At which biaxial strain in the (111) plane does the mean nearest-neighbour distance of PbSe (rock salt) come to 3.114 Å, within a tolerance of 0.002 Å? To answer this, a series of PBE calculations was run in GPAW. Calculations are available only at -2, -1, 0, +1 and +2 %, so the answer can be given only in terms of these settings.

A first calculation at 0 % gives a value of 3.104 Å.

The value obtained so far is too low, and since stretching a crystal usually moves its atoms apart, the next run was placed at +1 %, which gave 3.115 Å.

No further calculation is required, as this result already lies within the tolerance.

Between the runs already made, the value of exactly 3.114 Å would be reached at roughly +0.91 %, according to an interpolation.